To find which of 9 crystals that contain magnesium came to a Young's modulus of 45 GPa, within 6 GPa, candidates were calculated singly in MACE 0.3.16 with MACE-MPA-0. The following table lists the mean nearest-neighbour distance of every candidate, as obtained in earlier calculations.

| candidate | structure | mean nearest-neighbour distance (Å) |
|---|---|---|
| MgZn4CoO6 | P3m1 | 1.997 |
| MgSc2GeO6 | P2_1/c | 1.959 |
| MgTiBi2O6 | R-3 | 2.087 |
| Mg3Cd2Hg5TeSeS8 | Pm | 2.556 |
| Mg3CdTe3Se | Pmm2 | 2.721 |
| Mg5ZnHg2Se4S4 | Imm2 | 2.501 |
| MgCr4Te8 | R-3m | 2.744 |
| Mg2PbP2 | P-4m2 | 2.730 |
| Mg4ZrHfO8 | C2/m | 2.053 |

Among crystals that contain magnesium, a larger mean nearest-neighbour distance had mostly gone with a lower Young's modulus in earlier results. The choice was guided by this. The first candidate was Mg2PbP2, whose Young's modulus came out as 36 GPa. To raise the value, Mg3Cd2Hg5TeSeS8 was calculated next, its mean nearest-neighbour distance being 2.556 Å and thus smaller. The result was 40 GPa. With this result the crystal sought was found, and no further candidates were calculated.